# Finding the pressure that gives GeS (rock salt) the wanted mean nearest-neighbour distance

We look for the pressure at which GeS (rock salt) has a mean nearest-neighbour distance of 2.5948 Å, within 0.0070 Å, and run SCAN calculations in GPAW 26.7.0 to find it. We pick the answer from 0, 5, 10 and 15 GPa, because those are the only settings we can run.

We start at 0 GPa and get 2.6928 Å.

So far the result is too high. We know that pressure usually brings the atoms closer together, so the next run uses 10 GPa and gives 2.5926 Å.

The result falls within the tolerance, and we stop after two runs.

Interpolating between the runs, exactly 2.5948 Å lies at about 9.78 GPa.